# Selecting from crystals that contain aluminium by band gap

We calculate the band gap of 11 crystals that contain aluminium one after another, with rev-vdW-DF2 in CP2K 2026.2, until one lands within 0.100 eV of 0.782 eV.

The following list shows the mean atomic mass, known for all candidates.

```
candidate           mean atomic mass (u)
SrAlGeH (P3m1)                      47.1
AlIn3N4 (R-3m)                      53.4
AlBN2 (R3m)                         16.5
Al2Ga2As3P (P-4m2)                  56.1
AlCuSb4Te8 (C2/m)                  114.2
Al5InP6 (P3m1)                      36.3
Al5Ni3CuRu (P4mm)                   47.6
AlRh (NiAs type)                    64.9
AlIn2Sb3 (Cm)                      103.7
AlN (zinc blende)                   20.5
AlIn4Sb5 (R3m)                     109.5
```

The choice follows a trend seen in earlier results for crystals that contain aluminium. Those with a higher mean atomic mass mostly have a smaller band gap.

1. The candidate AlIn2Sb3 goes first and gives 0.000 eV.
2. The value is too low. Next comes AlRh, with a lower mean atomic mass of 64.9 u, and it gives 0.000 eV.
3. The result stays under the target. The next candidate, SrAlGeH, has a lower mean atomic mass (47.1 u) and gives 0.717 eV.

The result matches the target of 0.782 eV within the tolerance. This is the crystal the search looks for.